Which of these 11 films with (001) faces has an ionisation energy of 4.219 eV, within 0.070 eV? We calculate the ionisation energy with PBEsol in VASP, one candidate at a time.

The table below lists the mean nearest-neighbour distance of each candidate, taken from earlier calculations.

```
candidate,crystal structure,film,mean nearest-neighbour distance (Å)
TiGeO4(001),P-42_1m,11.8 Å,1.851
Ta3In3Te4O8(001),–,"8 Å, Te at the surface",2.136
HfSO(001),P2_13,5.7 Å,2.092
RuSe2(001),Pa-3,5.9 Å,2.387
TaNO(001),C2/m,6.4 Å,1.931
Sr3Cd2O5(001),–,"13 Å, Cd at the surface",2.409
YWN3(001),C2/c,5.8 Å,1.936
TeO2(001),P4_12_12,9.3 Å,1.894
YAsO4(001),I4_1/a,5.6 Å,1.806
ScInN2(001),I4_1/amd,9.1 Å,2.211
BaSe(001),rock salt,13.1 Å,3.230
```

The search is guided by a trend seen in earlier results for films with (001) faces, where a larger mean nearest-neighbour distance mostly goes with a lower ionisation energy. We start with Ta3In3Te4O8(001). Its ionisation energy is 4.754 eV. The result is above the target, so the next candidate should have a larger mean nearest-neighbour distance. We take RuSe2(001), whose mean nearest-neighbour distance is 2.387 Å, and get 4.878 eV. With RuSe2(001), the result moved away from the target although the mean nearest-neighbour distance pointed the other way. We take this into account and go on. To bring the result down, we pick a crystal with a larger mean nearest-neighbour distance, namely Sr3Cd2O5(001) at 2.409 Å. The calculation gives 5.821 eV. Here the rule of thumb fails: Sr3Cd2O5(001) takes us further from the target. The mean nearest-neighbour distance alone does not decide the result, but we continue. To bring the result down, we pick a crystal with a larger mean nearest-neighbour distance, namely BaSe(001) at 3.230 Å. The calculation gives 4.249 eV. That is within the tolerance, so this crystal is the one we wanted.